# Determination of the pressure that gave Sr2ZnWO6 (Fm-3m) the wanted lattice parameter a

Calculations with PBE in Quantum ESPRESSO were run to find the pressure that brought the lattice parameter a of Sr2ZnWO6 (Fm-3m) to 7.9954 Å within 0.0070 Å. No runs could be made outside the settings 0, 2, 4 and 8 GPa.

The search started at 0 GPa, which gave 8.0323 Å. Because pressure usually shortens the lattice parameters, and because the value so far was too high, the search continued with 2 GPa. This run gave 7.9945 Å. This satisfied the target value, 7.9954 Å, within the tolerance. The search was stopped after two runs. Interpolation between the runs placed the exact value of 7.9954 Å at about 1.95 GPa.